### Screening single layers for a target work function

Sought among 16 single layers: a work function of 6.31 eV, within 0.05 eV. Candidates are calculated one at a time with PBEsol in GPAW 26.7.0.

From previous calculations, the candidates have the following mean nearest-neighbour distances:

```
candidate   mean nearest-neighbour distance (Å)
MoGeO3                                    1.933
TiVS4                                     2.356
HfTe2                                     2.861
Cd2TeSe                                   2.791
MoSnSe4                                   2.553
NbTeS                                     2.561
Zr3TiSe8                                  2.609
TaNbCS2                                   2.318
IrO2                                      2.003
Ti2Sn2Se7S                                2.532
Ta3MoS8                                   2.434
NbMoSe4                                   2.538
CrNiBr6                                   2.435
TiWSe4                                    2.525
NbWSe2S2                                  2.451
TiTeSe                                    2.614
```

For single layers, earlier results link a larger mean nearest-neighbour distance mostly to a smaller work function. The choice of candidates follows this. The first candidate, MoSnSe4, gives 5.22 eV. Since the target is undershot, the next candidate is IrO2, whose mean nearest-neighbour distance is smaller at 2.003 Å, and it returns 6.28 eV. This crystal is the one looked for, and the search ends here.